**Searching among crystals of space group P6_3/mmc that contain boron for a target density of states near the Fermi level**

Out of 11 crystals of space group P6_3/mmc that contain boron, I looked for one with a density of states near the Fermi level of 0.110 states/eV per atom, within 0.009 states/eV per atom. Each candidate was calculated in turn using r2SCAN in GPAW 26.7.0. Values of the mean nearest-neighbour distance from earlier calculations are available for all the candidates and are listed in the table.

```
candidate	mean nearest-neighbour distance (Å)
InSiB	2.399
PtB	1.980
MgB	2.062
WB2	1.935
AgB	2.046
RuB2	1.960
MoB2	1.946
InBC	2.036
LiB	1.941
ReB2	1.954
Zr2InB	2.590
```

In earlier results for crystals of space group P6_3/mmc that contain boron, the mean nearest-neighbour distance and the density of states near the Fermi level mostly rise together, with a larger mean nearest-neighbour distance going with a higher density of states near the Fermi level, and this guided the choice.

The search started with MgB, giving a density of states near the Fermi level of 0.222 states/eV per atom.

As this is too high, a crystal with a smaller mean nearest-neighbour distance was needed, and WB2, at 1.935 Å, gives 0.115 states/eV per atom.

WB2 comes out at 0.115 states/eV per atom, which meets the target of 0.110 states/eV per atom, so two runs were enough.